Which of 14 crystals of three elements has a density of states near the Fermi level of 0.36 states/eV per atom, within 0.03 states/eV per atom? To answer this, we calculated the density of states near the Fermi level of the candidates one at a time, with rev-vdW-DF2 in VASP 6.6.1. The structures used here were relaxed beforehand with rVV10. The table below gives the mean atomic mass of each candidate, which was known before the search began.

| candidate | structure | mean atomic mass (u) |
|---|---|---|
| Sc2GeTe4 | R3m | 96.1 |
| Zr2MoSe6 | C2/m | 83.6 |
| ScBN2 | P-6m2 | 20.9 |
| MoPBr | P-6m2 | 68.9 |
| Hf3Te5Se | R3 | 139.2 |
| PtSnSe4 | P-3m1 | 104.9 |
| MoAsBr | P-6m2 | 83.6 |
| Ga2GeTe4 | R3m | 103.2 |
| GePb2C2 | R3m | 102.2 |
| MoBrN | P-6m2 | 63.3 |
| MoSn2Se6 | C2/m | 89.7 |
| Ti3Te5Se | R3 | 95.6 |
| Ti2MoSe6 | C2/m | 73.9 |
| BSbN2 | P-6m2 | 40.1 |

Earlier results for crystals of three elements show that those with a higher mean atomic mass mostly have a lower density of states near the Fermi level, and this was used to guide the choice of candidates. Our starting point was ScBN2, for which the calculation gave 0.43 states/eV per atom. Since the value lay above the target, the next candidate was BSbN2, which has a higher mean atomic mass of 40.1 u, and its calculation returned 0.42 states/eV per atom. With the value above the target, we moved to MoBrN, whose mean atomic mass of 63.3 u is higher, and found 0.88 states/eV per atom. The value for MoBrN went the wrong way, contrary to the rule we had assumed, so other influences besides the mean atomic mass must play a part. We kept searching. Since the value lay above the target, the next candidate was PtSnSe4, which has a higher mean atomic mass of 104.9 u, and its calculation returned 0.19 states/eV per atom. Drawing a straight line through the two most recent results points to a mean atomic mass of roughly 94.7 u. Among the candidates left, Ti3Te5Se lies closest, at 95.6 u, and its calculation returned 0.53 states/eV per atom. A straight line through the last two results puts the target at a mean atomic mass of about 100.2 u. Of the remaining candidates, GePb2C2 comes nearest with 102.2 u, and it gave 0.36 states/eV per atom. With this result the sought crystal had been found, and no further candidates were examined.